The goal is a density of 9.488 g/cm³ for PbO2 (rutile), within 0.004 g/cm³. We vary the share of Pb replaced by Hf and calculate with r2SCAN+rVV10 in the unnamed code. Calculations are available only at 0, 25, 50, 75 and 100 %.

The first run, at 50 %, gives 9.437 g/cm³. This is too low. One run does not show which way to go. A second run at 25 % gives 9.478 g/cm³. Still short of the target. A run further on, at 0 %, yields 9.489 g/cm³. The tolerance is met, and the search ends here. Interpolated, the setting for exactly 9.488 g/cm³ is about 2.3 %.